Runs with r2SCAN in the unnamed code are used to find the share of Tl replaced by Cs at which Tl2SnCl6 (Fm-3m) has an effective electron mass of 0.548 mₑ, to within 0.006 mₑ. Calculations are available only at the following settings: 0, 25, 50, 75 and 100 %.

The first run, at 25 %, gives 0.516 mₑ. Too low so far. To find out which way to move, a second run is made at 50 %, and it yields 0.549 mₑ. The result agrees with the target of 0.548 mₑ within the tolerance, so the search stops here. Interpolated between the runs, the setting for exactly 0.548 mₑ is about 49.2 %.